Which of the crystals of space group Pmm2 meets a set density

We search 10 crystals of space group Pmm2 for one with a density of 7.02 g/cm³, within 0.10 g/cm³, computing candidates one by one with r2SCAN in the unnamed code. Each candidate's mean atomic mass is known beforehand and given below.

| candidate | mean atomic mass (u) |
|---|---|
| Ga4Sb3P | 84 |
| TiSi3O8 | 22 |
| BaNb | 115 |
| GeSn3O8 | 46 |
| Si3Ge | 39 |
| Ga4SbP3 | 62 |
| B4As3N | 35 |
| BaZrO3 | 55 |
| ZrSi3O8 | 25 |
| Ti3SiO8 | 25 |

Among crystals of space group Pmm2, a higher mean atomic mass has mostly gone with a higher density in earlier results, and the search uses this as a guide. First up is Si3Ge: 3.14 g/cm³. Too low. Moving to a higher mean atomic mass, we try BaNb (115 u) and get 7.00 g/cm³. That matches the target of 7.02 g/cm³, and the search among crystals stops here.